## Screening crystals that contain tellurium for a target band gap

The task is to find which of 14 crystals that contain tellurium has a band gap of 2.873 eV, within 0.100 eV. The band gap is calculated for one candidate at a time with HSE06 in VASP 6.6.1. Structural relaxation preceded the calculations and was carried out with PBEsol.

For each candidate, the mean atomic mass is known in advance. The values are as follows.

```
candidate          mean atomic mass (u)
LaTeF (P4/nmm)                    95.17
RuSbTe (P2_1/c)                  116.81
Be3CdTe3Se (Pmm2)                 75.15
In2Ag2Te3S (C2)                  107.53
In4Te3S (Pm)                     109.27
Li2HgSiTeSe3 (Cm)                 75.88
MgCd3Te4 (Cc)                    108.99
TiTe (NiAs type)                  87.73
CaZrTe3 (Pnma)                   102.82
Mg2Cd2TeS3 (Pm)                   62.15
Cd3Te2Se (Imm2)                  111.90
Mg4TeSe3 (Cm)                     57.72
KLiTe2 (P6_3/mmc)                 75.31
Cu2HgSnTe4 (Fmm2)                119.60
```

For crystals that contain tellurium, earlier results indicate that the band gap is mostly smaller where the mean atomic mass is higher. This trend is used to select the next candidate.

The first candidate is LaTeF, with a calculated band gap of 1.143 eV. With the value too low, the next choice is Mg4TeSe3, whose mean atomic mass of 57.72 u is lower. The calculation gives 2.903 eV. With this result the target of 2.873 eV is met within the tolerance, and the search among the crystals ends here.